## Search over biaxial strain in the (0001) plane for a given mean nearest-neighbour distance of ZrHfS4 (P-3m1)

For ZrHfS4 (P-3m1), we look for the biaxial strain in the (0001) plane at which the mean nearest-neighbour distance equals 2.5585 Å within a tolerance of 0.0020 Å. The answer is found by running PBE+D3(BJ) calculations in VASP 6.6.1 at several settings. The settings available for runs are 0, +1.5, +3 and +4.5 %, and each run uses exactly one of them.

Starting at 0 %, the value obtained is 2.5463 Å.

The value so far was too low, and since stretching a crystal usually moves its atoms apart, the search moved to +1.5 %, which gave 2.5577 Å. This meets the target of 2.5585 Å within the tolerance, and the search stopped after two runs in total.